At which biaxial strain in the (0001) plane does the mean nearest-neighbour distance of CaMg2Sb2 (P-3m1) come to 2.930 Å, within 0.001 Å? We answer this with calculations using PBEsol in VASP. The settings available for the runs were -0.5, 0, +0.5 and +1 %, and no others.

Starting with 0 %, we get 2.920 Å. The value so far is too low. Since stretching a crystal usually moves its atoms apart, the next setting should lie on the side that corrects this, so we try +0.5 %, which gives 2.930 Å. The result at +0.5 %, 2.930 Å, is close enough to 2.930 Å, and the search ends after two runs.